**The density of Ru2Mo2CN3 (P3m1) as a function of the pressure**

This search aims to find the pressure at which Ru2Mo2CN3 (P3m1) attains a density of 9.020 g/cm³, to within 0.020 g/cm³, using PBE calculations in VASP. Runs were possible at 0, 4, 8 and 12 GPa and at no other settings, which limits the question to these points.

At 0 GPa, the initial run gives 8.866 g/cm³. The value so far was too low. Because pressure raises the density, the next run used 8 GPa, which gave 9.185 g/cm³.

The straight line through the two latest points crosses the target at about 3.9 GPa, and the nearest available setting, 4 GPa, yields 9.030 g/cm³. The result falls within the tolerance, which ends the search after three runs.